The Young's modulus of 12 crystals of space group Cm is not yet known. One with 56.3 GPa, within 4.0 GPa, is wanted. They are calculated one at a time with MACE-MPA-0+D3(BJ) in MACE.

Earlier calculations give the volume per atom for each candidate. They are listed below.

| candidate | volume per atom (Å³) |
|---|---|
| Al3InO6 | 10.9 |
| Ga5InAs5P | 23.4 |
| NbReWS6 | 18.2 |
| Sc3Al4GaN8 | 11.9 |
| Zn3Al2GaTl3O12 | 12.2 |
| MgZnCd2Te4 | 33.0 |
| Ga3In3Sb4P2 | 28.4 |
| Hf3Se2S4 | 22.3 |
| W3SeS5 | 18.2 |
| AlGa3In2Sb3As3 | 27.4 |
| Hg7Te5Se2 | 33.7 |
| Ca4TeSe3 | 37.2 |

Earlier results for crystals of space group Cm show that a larger volume per atom mostly goes with a lower Young's modulus. This guides the choice among the candidates.

The first candidate is Sc3Al4GaN8. Its Young's modulus comes out at 180.0 GPa. The value is too high. So the next pick is Hg7Te5Se2, whose volume per atom is larger, at 33.7 Å³. It gives 32.9 GPa. By a straight line through the last two results, the target lies near a volume per atom of 30.2 Å³. Ga3In3Sb4P2 comes closest among the rest (28.4 Å³) and gives 59.1 GPa. This crystal matches the target. The search ends after three runs.